Task: among 12 crystals that contain lead, find one with a formation energy of -2.6774 eV/atom ± 0.1000 eV/atom. Each candidate is calculated separately with PBEsol in VASP 6.6.1.

The volume per atom of each candidate is known from earlier calculations:

```
candidate	structure	volume per atom (Å³)
CaPbTe2	R-3m	32.6
SiSn2Pb	P3m1	32.1
Ge3SnPb4	P3m1	32.9
CdPb3Te3Se	Amm2	31.5
Zn2Pb2SeS3	P3m1	26.3
PbPS3	P2_1/c	22.7
Cd2Pb2Te3Se	Pmmm	29.0
Cs2CdPbF6	R-3m	19.9
BaSrHfPbO6	Pmmm	14.7
Si3Pb7	R3m	33.2
Sc3PbS4	Pm-3m	19.4
PbSb	P4/mmm	30.5
```

The volume per atom serves as a guide here, since earlier results for crystals that contain lead show that a larger volume per atom mostly comes with a higher formation energy.

1. We start with Ge3SnPb4 and obtain 0.2933 eV/atom.
2. The result is above the target. We move to a smaller volume per atom and take BaSrHfPbO6 (14.7 Å³), which gives -2.6113 eV/atom.

This is the crystal that was looked for. Total: two runs.